The task is to find, among 10 films that contain gallium, one with a band gap of 1.34 eV within 0.05 eV. Candidates are calculated one by one with PBEsol in the unnamed plane-wave code. The mean nearest-neighbour distance of each candidate is known from earlier calculations and is listed below.

\begin{tabular}{lrrr}
\hline
candidate & crystal structure & film & mean nearest-neighbour distance (Å) \\
\hline
Ti2Ga(10-10) & – & 8 Å, Ga at the surface & 2.571 \\
Ga3Sb2As(110) & Cmc2\_1 & 12.4 Å & 2.503 \\
GaIn(110) & CsCl type & 7.5 Å & 3.033 \\
Li2Ga(010) & Cmcm & 18.7 Å & 2.657 \\
GaHgSbTe(11-20) & R3m & 4.4 Å & 2.635 \\
Ga5SbAs2P2(100) & Imm2 & 6.0 Å & 2.420 \\
Al2GaBSb2As2(010) & Cm & 4.0 Å & 2.268 \\
Al2Ga3Sb4As(100) & Imm2 & 4.3 Å & 2.554 \\
ZnGaAgSe3(010) & Cm & 10.0 Å & 2.415 \\
Al2GaIn2P5(11-20) & R3m & 4.0 Å & 2.337 \\
\hline
\end{tabular}

For films that contain gallium, earlier results link a larger mean nearest-neighbour distance to a smaller band gap in most cases. The choice of the next candidate follows this trend.

The calculation for Ga3Sb2As(110) comes first and yields 0.78 eV.

This is too low, so the next candidate has a smaller mean nearest-neighbour distance: Al2GaBSb2As2(010), at 2.268 Å. It gives 1.34 eV.

Its result meets the target of 1.34 eV within the tolerance, and the search among the crystals ends.